The search covers 11 crystals of two elements, with a density of 9.9 g/cm³, within 0.4 g/cm³, as the aim. One candidate at a time is calculated with EAM in LAMMPS 22 Jul 2025. The table gives the known mean atomic mass of each candidate.

```
candidate  structure  mean atomic mass (u)
AlPt4           I4/m                161.46
NiAg2           Immm                 91.48
NiAu       CsCl type                127.83
Ti5W3          Im-3m                 98.86
NiPt2         I4/mmm                149.62
Pd2Pt           Cmmm                135.97
NiCu          P4/mmm                 61.12
CuW        CsCl type                123.69
FePt3         P4/mmm                160.27
Cu5Ag3          P2/m                 80.17
Ag2Au5          R-3m                171.51
```

Earlier results for crystals of two elements show that those with a higher mean atomic mass mostly have a higher density. The choice of candidate follows this rule. Starting with NiAu, the result is 15.3 g/cm³. Since the result is too high, Cu5Ag3 is taken next, with its lower mean atomic mass of 80.17 u. It gives 9.3 g/cm³. A straight line through the two latest results suggests a mean atomic mass near 84.94 u. The remaining crystal closest to it is NiAg2 (91.48 u), with a result of 9.8 g/cm³. This crystal matches the target, and the search ends here.